At which biaxial strain in the (0001) plane does the density of WN (WC type) reach 16.39 g/cm³, to within 0.03 g/cm³? Calculations with LDA in the unnamed code are used to find out. Calculations can be run only at the following settings: -1, 0, +1 and +2 %.

Starting at 0 %, we obtain 16.61 g/cm³. The current value is too high. It is known that stretching a crystal usually lowers its density, so the appropriate next step is +2 %, for which the value is 16.20 g/cm³. The last two points, joined by a straight line, reach the target at about +1.1 %. The closest available setting, +1 %, gives 16.40 g/cm³. This is within the tolerance of the target, and the search is complete.